At which share of Ag replaced by Ni does the lattice parameter a of Al3Ag2 (P-3m1) reach 4.19 Å, within 0.02 Å? We answer this with MACE-MPA-0 calculations in MACE. Only 0, 25, 50, 75 and 100 % are available as settings for the runs.

At 25 %, the first calculation yields 4.31 Å. This is too high, and one run does not show which way to go, so we try 0 % next. It gives 4.39 Å.

That step takes us away from the target, so we go the other way, to 75 %, and obtain 4.14 Å. A straight line through the last two runs reaches the target at about 60 %. The nearest available setting is 50 %, which gives 4.20 Å. That is within the tolerance, so no further runs are needed.

The table gives the full list of runs in the order in which they were made.

```
share replaced (%)  a (Å)
25                   4.31
0                    4.39
75                   4.14
50                   4.20
```